Using MACE with MACE-MPA-0+D3(BJ), runs at several values of the share of Al replaced by Ga are made until the volume per atom of Al4InN5 (R-3m) is within 0.050 Å³ of 9.070 Å³. Runs are available only at the following settings: 0, 37.5, 62.5, 75 and 100 %.

The first calculation is done at 75 % and comes out at 9.850 Å³. Since the result lies above the target and one run says nothing about the trend, a second run is made at 100 %. It yields 10.091 Å³. The last step went the wrong way, so the next run is at 62.5 %, on the other side. It gives 9.734 Å³.

The direction was right, but the step was too small. At 37.5 %, further along, the result is 9.490 Å³. The last step went the right way but not far enough, so the next run goes further, to 0 %. It gives 9.078 Å³. This is close enough to 9.070 Å³, so no further runs are needed.